Search over 12 crystals that contain aluminium. Target formation energy: −0.939 eV/atom within 0.100 eV/atom. Each candidate is a separate PBEsol calculation in VASP 6.6.1. Known volumes per atom from earlier calculations, listed by candidate:

| candidate | structure | volume per atom (Å³) |
|---|---|---|
| TiNbAl3Ni3 | R3m | 13.459 |
| Al2GaIn3Sb3As3 | Pmm2 | 28.507 |
| Y2AlNiO6 | R-3 | 10.192 |
| Al2CuIr | P4mm | 13.656 |
| Al3NiPtRh | Amm2 | 13.122 |
| Al2Co | I4_1/amd | 13.645 |
| Sc3AlInN5 | P2/m | 10.939 |
| AlIn3N4 | P6_3mc | 14.063 |
| TaAlO4 | P2/c | 10.065 |
| LiAl2HgPd4 | R-3m | 14.631 |
| AlMoB | Cmcm | 11.483 |
| Al2In5As5P2 | R3m | 25.848 |

Among crystals that contain aluminium, a larger volume per atom mostly goes with a higher formation energy. This is known from earlier results. The search uses it to pick candidates.

Starting candidate: Al2Co, with −0.356 eV/atom. The result is above the target. TaAlO4 has a smaller volume per atom (10.065 Å³) and is tried next. It gives −3.028 eV/atom. By a straight line through the last two points, the target lies at a volume per atom of about 12.864 Å³. The next pick is Al3NiPtRh (13.122 Å³), which gives −0.885 eV/atom. This crystal fits. The search is complete after three runs.